At which biaxial strain in the (100) plane does the mean nearest-neighbour distance of In2CuAg3Sn2 (Pm) come to 2.8061 Å, to within 0.0009 Å? Calculations with PBE in VASP are used to answer this. Calculations are available only at the following settings: 0, +0.8, +1.6 and +2.4 %.

Starting at +0.8 %, the value obtained is 2.8152 Å. The result lies above the target. To establish the direction of the trend, a second run is performed at 0 %, with the result 2.8164 Å. The direction of the last step was wrong. A run on the opposite side, at +2.4 %, gives 2.7992 Å. Linear estimation from the two latest results suggests a setting of about +1.44 %. The nearest one available, +1.6 %, returns 2.8065 Å. This is close enough to the target of 2.8061 Å to satisfy the tolerance. The search therefore ends, having required four runs.